Finding the right pressure for the minimum direct gap of BaO (rock salt)

You wanted to know what pressure brings the minimum direct gap of BaO (rock salt) to 2.301 eV, give or take 0.020 eV. I ran r2SCAN calculations in the unnamed plane-wave code to find out. The calculations can only be run at 0, 2, 4 and 8 GPa.

Starting at 0 GPa, I obtained 2.377 eV. The first run used a setting at one end of the range, and its result was too high. That leaves only the settings on one side, so I tried 2 GPa next, which gave 2.291 eV. That falls within the tolerance, so no further runs were needed.